Mg2SeS (P-4m2): reaching a target volume per atom by varying the biaxial strain in the (001) plane

Which biaxial strain in the (001) plane gives Mg2SeS (P-4m2) a volume per atom of 25.20 Å³? A result within 0.02 Å³ counts as a hit. Runs are made with PBE in VASP 6.6.1. The calculations can be done only at 0, +1.2, +2.4 and +3.6 %.

We begin with 0 %. This gives 24.91 Å³. Our value is too low. It is known that stretching a crystal usually gives it more volume. This points to +2.4 % as the next setting. With +2.4 %, the value is 25.20 Å³. This value is close enough to the target. No further runs are needed.